The question was at which biaxial strain in the plane normal to [001] the energy above the undeformed crystal of CdTe (zinc blende) reaches 3.6 meV/atom, within 0.3 meV/atom. We answered it with r2SCAN calculations in the unnamed plane-wave code. Calculations could be set up at -2.5, -2, -1.5 and -0.5 % and at no other settings.

We started at -1.5 %, which gave 2.0 meV/atom. Because the energy rises as the crystal is deformed further and the last result was too low, the next setting followed directly: -2 %. Its run gave 3.6 meV/atom. This was close enough to 3.6 meV/atom, which ended the search after two runs.